## Screening of crystals that contain phosphorus for a chosen volume per atom

The question here is which of 9 crystals that contain phosphorus has a volume per atom of 24.2 Å³, within 0.2 Å³. I calculated the volume per atom for one candidate at a time with PBE+D3 in CP2K 2026.2. Below, each candidate is listed with its mean atomic mass, which is already known.

| candidate | structure | mean atomic mass (u) |
|---|---|---|
| Al2SbAs2P | Cm | 59.4 |
| Al2InP2N | I-4m2 | 40.8 |
| GaIn2P3 | P3m1 | 65.4 |
| AlIn2P3 | I-4m2 | 58.3 |
| AlTlAsP | P3m1 | 84.3 |
| Al2GaInP4 | Pm | 45.3 |
| Al6AsP5 | P3m1 | 32.6 |
| Al2GaP3 | P3m1 | 36.1 |
| Mg3P2 | Pn-3m | 27.0 |

Earlier results show a tendency among crystals that contain phosphorus: a higher mean atomic mass mostly goes with a larger volume per atom. This served as a guide for the choice.

A first calculation for Al2GaP3 gave 20.6 Å³.

This is too low, so I turned to a crystal with a higher mean atomic mass: Al2SbAs2P, whose mean atomic mass is 59.4 u. It gave 25.5 Å³.

From the last two results, a linear estimate pointed to a mean atomic mass of about 53.2 u. Among the remaining candidates, AlIn2P3 was closest, with 58.3 u, and its result was 24.1 Å³.

The calculation for AlIn2P3 gave 24.1 Å³, which meets the target of 24.2 Å³.